**Screening films with (010) faces by surface energy**

This search goes through 8 films with (010) faces to find one with a surface energy of 0.71 J/m², within 0.01 J/m². Candidates are calculated one by one with Stillinger-Weber, using LAMMPS 22 Jul 2025.

Before choosing, we collect what is already known. Earlier calculations provide the mean nearest-neighbour distance for each candidate:

```
candidate,crystal structure,film,mean nearest-neighbour distance (Å)
Cd3SeS2(010),Imm2,18.8 Å,2.542
Hg6Te5Se(010),Cm,6.8 Å,2.732
Cd5Se2S3(010),Cm,8.5 Å,2.545
Hg3SeS2(010),Cm,19.0 Å,2.552
Cd2TeSe(010),Pmn2_1,8.9 Å,2.668
Zn5HgTe6(010),Cm,19.5 Å,2.653
ZnCd2Te2S(010),Cm,8.8 Å,2.521
ZnCd3Te2Se2(010),Cm,11.1 Å,2.600
```

For films with (010) faces, earlier results give a useful rule: when the mean nearest-neighbour distance is larger, the surface energy is mostly lower. The choice below follows this rule.

The first calculation is for Hg3SeS2(010) and gives 0.60 J/m².

The result is below the target. The next choice is a crystal with a smaller mean nearest-neighbour distance: ZnCd2Te2S(010), at 2.521 Å. It gives 0.71 J/m².

No further crystals need to be checked, because this result is within the tolerance. This crystal is the one that was looked for.